# A search among crystals of space group P4/mmm for a chosen density

We look among 11 crystals of space group P4/mmm for one with a density of 4.889 g/cm³, within 0.200 g/cm³. The density is calculated with MACE-MPA-0 in MACE, one candidate after another.

For every candidate we already know the mean atomic mass, as given in the following table.

\begin{tabular}{lr}
\hline
candidate & mean atomic mass (u) \\
\hline
Mg2ScBiO6 & 39.9 \\
Li2BiSbS4 & 59.1 \\
TaVW2 & 149.9 \\
SrCaTi2O6 & 31.9 \\
BaTi2PbO6 & 53.6 \\
Ti2RuMo & 73.2 \\
EuTi2PbO6 & 55.1 \\
Ba2LaNbCu2O8 & 54.4 \\
NbBrO2 & 51.2 \\
ScPb2BiO6 & 76.4 \\
Y2Ga8Co & 72.2 \\
\hline
\end{tabular}

The search is guided by a trend seen in earlier results for crystals of space group P4/mmm, namely that those with a higher mean atomic mass mostly also have a higher density. Our first calculation is for Ba2LaNbCu2O8, and the result is 6.407 g/cm³. To bring the value down, the next candidate is Mg2ScBiO6, with a lower mean atomic mass, namely 39.9 u. Its result is 4.811 g/cm³. The result agrees with the target within the tolerance, so the search ends with this crystal.